# Ni4Si3Ge (P2_1): adjusting biaxial strain in the (001) plane to reach a prescribed density

At what biaxial strain in the (001) plane does Ni4Si3Ge (P2_1) attain a density of 6.69 g/cm³, to within 0.01 g/cm³? Calculations with PBEsol in VASP are used to answer this. Calculations are available only at the following settings: -4.5, -3, -1.5 and 0 %.

A first calculation is made at −3 % and returns 6.79 g/cm³.

The result up to this point is too high. Given that stretching a crystal usually lowers its density, the setting 0 % is examined next. It gives 6.69 g/cm³.

With this result inside the tolerance, the search is complete after two runs.